# Tuning the volume per atom of Sr2Ti3PbO9 (P4/mmm) by pressure

Target: a volume per atom of 11.59 Å³ for Sr2Ti3PbO9 (P4/mmm), within 0.04 Å³. Setting: pressure. Method: r2SCAN in VASP. Calculations are available only at 0, 4, 8 and 16 GPa.

At 16 GPa, the result is 11.23 Å³. The current result is too low. It is known that pressure lowers the volume per atom. The search therefore moves to 4 GPa, which gives 11.83 Å³. A straight line through the last two points meets the target near 8.8 GPa. We take 8 GPa, the nearest setting, which gives 11.61 Å³. The tolerance is met, and the search ends here.